## Picking one of the films with (100) faces by its ionisation energy

Using PBEsol in Quantum ESPRESSO, we calculate the ionisation energy of 11 films with (100) faces, one at a time, until we find one at 5.378 eV within 0.040 eV. From earlier calculations, we already know the band gap of each candidate. The table below lists these values.

```
candidate,crystal structure,film,band gap (eV)
Li2SnO3(100),Cmc2_1,10.1 Å,2.3
GaIn2As2N(100),Imm2,3.8 Å,1.5
ZrO2(100),P4_2/nmc,7.2 Å,3.4
AlGa4N5(100),I-4,14.1 Å,0.2
Na2AgH3S3(100),–,"11 Å, Ag at the surface",1.7
CaCdF4(100),C2/m,12.5 Å,4.3
TaNbO5(100),Pmn2_1,9.6 Å,2.1
Ga2InSb3(100),Imm2,8.8 Å,0.6
Cd2HgSe2S(100),Imm2,6.4 Å,1.1
AlGa2P3(100),C2,5.8 Å,0.4
AlGaInAs3(100),Imm2,4.1 Å,1.4
```

Among films with (100) faces, a larger band gap usually goes with a higher ionisation energy, according to earlier results. This helps us decide which candidate to try next.

First up is AlGaInAs3(100). Its ionisation energy is 5.177 eV. The value lies below the target, so we turn to Na2AgH3S3(100), whose band gap of 1.7 eV is larger. It comes out at 5.690 eV. Drawing a straight line through the last two results, we expect the target near a band gap of 1.5 eV. The closest remaining candidate is GaIn2As2N(100), at 1.5 eV, which gives 5.357 eV. This is the crystal we were looking for.